Sought is the one among 13 crystals that contain vanadium whose density equals 11.753 g/cm³ within 0.300 g/cm³. Each candidate is calculated in turn with HSEsol using the unnamed code. Known values of mean atomic mass for all candidates:

\begin{tabular}{lrr}
\hline
candidate & structure & mean atomic mass (u) \\
\hline
V2GaC & P6\_3/mmc & 45.9 \\
HfTaVC3 & Imm2 & 74.4 \\
VO2 & rutile & 27.6 \\
VCo & CsCl type & 54.9 \\
V2AlN & P6\_3/mmc & 35.7 \\
V2C & CdI2 type & 38.0 \\
TiVO4 & P2\_12\_12\_1 & 27.1 \\
V2Ga & I4/mmm & 57.2 \\
Ta2NbVN4 & Pmm2 & 70.2 \\
Nb2V2CN3 & P4mm & 42.7 \\
V2Al & I4/mmm & 43.0 \\
V2Sn & I4/mmm & 73.5 \\
V2In & I4/mmm & 72.2 \\
\hline
\end{tabular}

Guiding the choice is a trend seen in earlier results for crystals that contain vanadium: a higher mean atomic mass mostly goes with a higher density.

First comes Nb2V2CN3, whose density comes out as 7.430 g/cm³. With the value below the target, HfTaVC3 is tried next for its higher mean atomic mass of 74.4 u. The result is 11.693 g/cm³. This is the crystal that was looked for, and the search ends here.